This search looks for the strain along [111] under uniaxial stress that brings the c-axis Drude plasma energy of TiN (rock salt) to 8.12 eV within 0.03 eV. All runs use PBEsol in VASP 6.6.1. Runs are possible only at the following settings: -2, -1, +1 and +2 %.

A first run at −1 % comes out at 8.00 eV. Since the value is too low and a single run gives no direction, +2 % is tried next, with a result of 7.63 eV. Using a straight line through the two latest results gives about −2.0 %, and the run at −2 %, the nearest setting, gives 8.13 eV. Here the result falls within the tolerance around the target 8.12 eV, and the search ends.